# Looking through crystals that contain aluminium for a crystal with a given bulk modulus

Using VASP with r2SCAN, we go through 9 crystals that contain aluminium, one at a time, to find a bulk modulus of 258 GPa within 8 GPa. Here is the formation energy of each candidate, as found in earlier calculations.

| candidate | structure | formation energy (eV/atom) |
|---|---|---|
| Al4AsP3 | I-42m | −0.716 |
| Al2Ga2SbAs3 | Cmm2 | −0.435 |
| AlIn2P3 | P3m1 | −0.469 |
| AlAs | Pa-3 | −0.454 |
| BaAlGe | P-6m2 | −0.574 |
| AlBN2 | P3m1 | −1.151 |
| ScAl2 | cubic Laves | −0.544 |
| Al2GaAg3S6 | P31m | −0.728 |
| Ti3AlN4 | Pm-3m | −1.734 |

Earlier results for crystals that contain aluminium show that those with a higher formation energy mostly have a lower bulk modulus. We use this to guide the choice.

The search begins with ScAl2, which gives 95 GPa. The value falls short, so we look for a lower formation energy. AlBN2 has −1.151 eV/atom and gives 261 GPa. This is close enough, so the search ends with this crystal after two runs.